For LaCd2Ru2B (P4/mmm), the biaxial strain in the (001) plane is sought at which the density of states near the Fermi level equals 0.51 states/eV per atom within 0.01 states/eV per atom. All runs use PBEsol in the unnamed plane-wave code. The data cover the settings 0, +1.5, +3 and +4.5 % and no others.

The first run, at 0 %, gives 0.65 states/eV per atom. Too high a value at the very first setting, which lies at one end of the range, leaves settings on one side only. Of these, +1.5 % is tried next and gives 0.62 states/eV per atom. The last step went the right way but not far enough, so the next run goes further, to +3 %. It gives 0.57 states/eV per atom. On a straight line through the previous two results the target falls at about +4.8 %. Running at +4.5 %, the nearest setting, gives 0.51 states/eV per atom. The search is complete after four runs, since the result lies within the tolerance.